The aim is to find, among 10 crystals of space group Cm, a crystal whose density is 6.183 g/cm³ to within 0.200 g/cm³. Candidates are calculated one after another using PBEsol in the unnamed plane-wave code. The table below gives the known mean atomic mass for every candidate.

| candidate | mean atomic mass (u) |
|---|---|
| Ga3InP4 | 56.0 |
| Al2InAsP2 | 50.9 |
| Hf2Ti3MoN6 | 56.7 |
| Zn3CdO4 | 46.6 |
| Zn3HgSe4 | 89.1 |
| Zr3HfTi2N6 | 52.7 |
| Ti2TaCo3 | 75.6 |
| Al2SiGeO7 | 24.2 |
| Ga4SbP3 | 61.7 |
| HfNbC | 94.5 |

Earlier results for crystals of space group Cm show that those with a higher mean atomic mass mostly also have a higher density. This relation guides the choice of the next candidate.

1. The first candidate is Al2SiGeO7, with a density of 3.836 g/cm³.
2. The value lies below the target. Moving to a higher mean atomic mass, the next choice is Zn3CdO4 (mean atomic mass: 46.6 u), with the result 6.060 g/cm³.

With this result inside the tolerance, the crystal is identified and the search stops.